### Searching crystals that contain oxygen for a target band gap

This search asks which of 8 crystals that contain oxygen has a band gap of 2.543 eV to within 0.060 eV. Candidates are calculated one by one with PBE0@PBE, using GPAW. Structure relaxation had been done separately, with rVV10. For guidance, the table below gives the known mean atomic mass of each candidate.

```
candidate         mean atomic mass (u)
SnPb5O6 (Pm)                       104
ZnSnO2 (P4mm)                       54
WMoO6 (Pm)                          47
PdPtSe4O10 (P-1)                    49
GeSnO2 (P4mm)                       56
CdSnO2 (P4mm)                       66
WMo3O12 (Pm)                        41
CdSn3O4 (P4mm)                      67
```

Earlier results for crystals that contain oxygen show that those with a higher mean atomic mass mostly have a smaller band gap. This guides the choice of candidates. The first candidate is CdSn3O4, and its band gap comes out as 1.820 eV. Too low, so we pick a lower mean atomic mass. For PdPtSe4O10, with 49 u, we get 2.990 eV. A linear estimate from the last two results places the target near a mean atomic mass of 56 u. The closest remaining candidate is GeSnO2, with 56 u. It gives 2.219 eV. A straight line through the last two points reaches the target at a mean atomic mass near 53 u. The best match left is ZnSnO2, with a mean atomic mass of 54 u, which gives 2.962 eV. To sum up the search: to reach 2.543 eV, the wanted crystal would need a mean atomic mass somewhere between 54 u and 56 u. This follows from the rule we used and from the results we already have. Among the candidates not yet tried, none has a mean atomic mass in that range, so we end the search here. The best we reached was 2.219 eV, for GeSnO2.